At what biaxial strain in the (001) plane is the band gap of HfSi2SnO8 (I-4m2) 3.44 eV, to within 0.03 eV? We find out with r2SCAN calculations in VASP. The geometries are those relaxed beforehand with PBE. Runs are possible only at -3.6, -2.4, -1.2 and 0 %.

The first try uses −2.4 % and yields 3.54 eV. The value lies above the target, and a single point gives no direction. We therefore try −1.2 % and get 3.37 eV. The target, 3.44 eV, falls between two neighbouring settings, −2.4 % and −1.2 %. Neither result lies within the tolerance, so no setting fits. −1.2 % comes nearest with 3.37 eV. By linear interpolation, the target corresponds to about −1.7 %.